# Finding the thickness of a film with (110) faces that gives MgO (rock salt) a chosen electron affinity

What thickness of a film with (110) faces gives MgO (rock salt) an electron affinity of 2.79 eV, within 0.01 eV? PBEsol calculations in GPAW 26.7.0 provide the answer. Relaxation of the structures was done separately, with PBE. Calculations are available only at 6, 7.5, 9 and 10.5 Å.

A first run at 6 Å yields 2.95 eV.
At the first setting, which lies at one end of those available, the value is too high. It follows that the next candidate is 9 Å. This run gives 2.79 eV.
That is close enough to 2.79 eV. The search needed two runs in all.